Among 12 crystals of space group R3, which one has a shear modulus of 55.5 GPa, within 3.0 GPa? To answer this, we calculate the shear modulus with MACE-MPA-0+D3(BJ) in MACE, one candidate after another. Earlier calculations give the mean nearest-neighbour distance for every candidate. The following table lists them.

| candidate | mean nearest-neighbour distance (Å) |
|---|---|
| LiTaNbAgO6 | 1.988 |
| YAl2GaO6 | 1.938 |
| SbAsI6 | 2.884 |
| ScGa2InO6 | 1.974 |
| Li2TiTeO6 | 1.929 |
| Ca2TiSnO6 | 2.045 |
| Al3GaSe6 | 2.500 |
| ScGa3O6 | 1.950 |
| LaAl2GaO6 | 1.965 |
| Y3GaO6 | 2.104 |
| HfCdCl6 | 2.484 |
| ScAl2GaO6 | 1.902 |

Earlier results suggest a rule that holds for crystals of space group R3. Where the mean nearest-neighbour distance is larger, the shear modulus is mostly lower. We follow this rule in choosing candidates.

1. The starting candidate is Li2TiTeO6. The value obtained is 94.8 GPa.
2. Too high. We move to a larger mean nearest-neighbour distance and select HfCdCl6, with 2.484 Å. There the value is 7.5 GPa.
3. The last two results define a straight line. It reaches the target at a mean nearest-neighbour distance of about 2.179 Å. Among those left, Y3GaO6 is closest, at 2.104 Å, and gives 56.9 GPa.

With this result the target is met. The search ends here.